**Finding the biaxial strain in the (010) plane that gives Fe2Co2NiPt (Amm2) the density we want**

To find the biaxial strain in the (010) plane at which the density of Fe2Co2NiPt (Amm2) comes to 10.919 g/cm³ (within 0.010 g/cm³), I did a series of PET-OMat-S calculations with UPET 0.3.1. For the setting itself, the options are limited to -1.2, 0, +1.2 and +2.4 %.

First I tried 0 % and got 11.104 g/cm³. With the current value too high, and given that stretching a crystal usually lowers its density, the sensible next step was +1.2 %. It produced 11.005 g/cm³. Drawing a straight line through the last two results puts the target near +2.2 %, so I went to the closest setting, +2.4 %, and got 10.920 g/cm³. With that, the target of 10.919 g/cm³ is met within the tolerance, and the search is done.